The aim is to identify, from 12 crystals that contain phosphorus, a crystal whose Debye temperature equals 298 K with a tolerance of 10 K. Candidates are calculated one after another with PET-OMat-S in UPET.

The table below lists the previously known mean atomic mass of each candidate.

```
candidate          mean atomic mass (u)
GaFe2P (P2_1)                     53.10
Hf3Ru3BiP2 (P-6)                 123.29
AlTlAsP (Pmn2_1)                  84.31
AlGa2In2As4P (Cm)                 72.67
Ta2AsP (Imm2)                    116.95
Nb4AsP3 (Pmm2)                    67.43
Ni2Sb2PCl (P2_1)                  71.22
MgCdSi2P4 (I-4)                   39.60
AlGa4P3N2 (R3m)                   42.68
Li5MoP2N (P4/mmm)                 22.96
NbP (WC type)                     61.94
KPbP (Imma)                       92.42
```

In the case of crystals that contain phosphorus, earlier work shows that a higher mean atomic mass is largely associated with a lower Debye temperature, and the search is steered accordingly.

1. We begin with AlGa4P3N2, for which the Debye temperature is 463 K.
2. Since the result lies above the target, the next candidate should have a higher mean atomic mass. The choice is AlTlAsP (84.31 u), giving 248 K.
3. The last two results, joined by a straight line, point to a mean atomic mass of about 74.63 u. Among the candidates left, AlGa2In2As4P is nearest, with 72.67 u, and gives 297 K.

The target is reproduced within the tolerance, and this crystal is accordingly selected.